### Screening crystals that contain cadmium for a chosen transverse speed of sound

Task: among 12 crystals that contain cadmium, find one whose transverse speed of sound is 2.355 km/s, within 0.030 km/s. Candidates are computed one after another. We use r2SCAN in VASP 6.6.1. The mean nearest-neighbour distances below are taken from earlier calculations, one per candidate.

| candidate | structure | mean nearest-neighbour distance (Å) |
|---|---|---|
| CdTe | P6_222 | 2.8743 |
| Be2Cd3Se4S | I-4m2 | 2.4397 |
| Cd6Se5S | R3 | 2.6127 |
| Cd2SeS | P3m1 | 2.5769 |
| LaCd | CsCl type | 3.3988 |
| YCdPd | half-Heusler | 2.8713 |
| CdSnAsP | Cc | 2.5616 |
| MgCd | R-3m | 3.0385 |
| Cd2SnO4 | spinel | 2.0751 |
| Cd4TeSe3 | Pmm2 | 2.6814 |
| Cd3Ni | Cu3Au type | 2.9207 |
| CdSiSb2 | I-42d | 2.6548 |

Earlier results for crystals that contain cadmium show a pattern. Those with a larger mean nearest-neighbour distance mostly have a lower transverse speed of sound. This guides the choice. The first calculation is for CdSiSb2. It yields 2.224 km/s. The value falls short of the target. We pick a smaller mean nearest-neighbour distance. CdSnAsP has 2.5616 Å and yields 2.351 km/s. This matches the target of 2.355 km/s. The crystal sought is found after two runs.